Which of the crystals that contain titanium has the wanted mean nearest-neighbour distance

There are 11 crystals that contain titanium to choose from, and the goal is a mean nearest-neighbour distance of 2.562 Å within 0.020 Å. Candidates are calculated in turn with PBEsol in GPAW. The table below gives the known mean atomic mass of each candidate.

```
candidate            mean atomic mass (u)
HfTiSi2 (Pmn2_1)                       71
BaTiS3 (R3m)                           56
KTiO3 (P4mm)                           27
Sr2ZrTiO6 (P4/mmm)                     41
Sr2TiPbO6 (P4mm)                       53
TiCu (CsCl type)                       56
HfTiCo4Ge4 (Cmmm)                      75
TiPdGe (P4/nmm)                        76
TiZnSb2S6 (R3)                         55
Rb2Ti2Au2PN3 (Fmm2)                    73
HfTi2NbO8 (Cmmm)                       41
```

The choice follows a trend seen in earlier results for crystals that contain titanium: those with a higher mean atomic mass mostly have a larger mean nearest-neighbour distance as well.

The first candidate is Rb2Ti2Au2PN3, with a mean nearest-neighbour distance of 2.151 Å.

That is too low, so the next pick has a higher mean atomic mass: TiPdGe, with 76 u. It gives 2.564 Å.

That matches the target within the tolerance, so the search stops with this crystal.